I ran PET-OMat-S+D3(BJ) in UPET to find the strain along [010] under uniaxial stress at which Ta2O5 (Pmm2) reaches a uniaxial stress of 3.0 GPa. The tolerance was 0.3 GPa. Any run would have to use one of -1.6, -0.8, +0.8 and +1.6 %.

I started at -1.6 %. That gives -3.8 GPa. Right now the value is too low. Since more stretching needs more tensile stress, I moved to +0.8 %. The value there is 1.6 GPa. A linear estimate through the last two runs points to about +1.42 %. +1.6 % is the nearest setting available, and it gives 3.0 GPa. This one is within the tolerance. The search is finished.